## A crystal with a chosen formation energy among crystals of space group P-43m that contain arsenic

This search covers 9 crystals of space group P-43m that contain arsenic. The target formation energy is -0.05 eV/atom, within 0.01 eV/atom. Candidates are calculated one after the other with PET-OMat-S+D3(BJ) in UPET 0.3.1. Table: volume per atom for each candidate, from earlier calculations.

```json
[
  {"candidate": "In4SbAs3", "volume per atom (Å³)": 30.185},
  {"candidate": "Ga4SbAs3", "volume per atom (Å³)": 24.392},
  {"candidate": "In4AsP3", "volume per atom (Å³)": 26.303},
  {"candidate": "Al4AsP3", "volume per atom (Å³)": 20.846},
  {"candidate": "In4Sb3As", "volume per atom (Å³)": 33.399},
  {"candidate": "Al4Sb3As", "volume per atom (Å³)": 27.452},
  {"candidate": "Al4As3P", "volume per atom (Å³)": 22.104},
  {"candidate": "Ga3InAs4", "volume per atom (Å³)": 24.342},
  {"candidate": "Al4SbAs3", "volume per atom (Å³)": 24.302}
]
```

Earlier data on crystals of space group P-43m that contain arsenic: volume per atom and formation energy mostly rise together. So a larger volume per atom points to a higher formation energy. This guides the selection. Run 1 is for Ga4SbAs3. It gives -0.22 eV/atom. This is too low. The next choice is Al4Sb3As, whose volume per atom is larger, at 27.452 Å³. It gives -0.13 eV/atom. A straight line through the last two results puts the target at a volume per atom of about 30.172 Å³. Of the candidates left, In4SbAs3 comes nearest with 30.185 Å³, and it gives -0.12 eV/atom. Too low. So the next candidate has a larger volume per atom. This is In4Sb3As, at 33.399 Å³. Result: -0.05 eV/atom. The result is within the tolerance. This crystal is the answer. The search took four runs.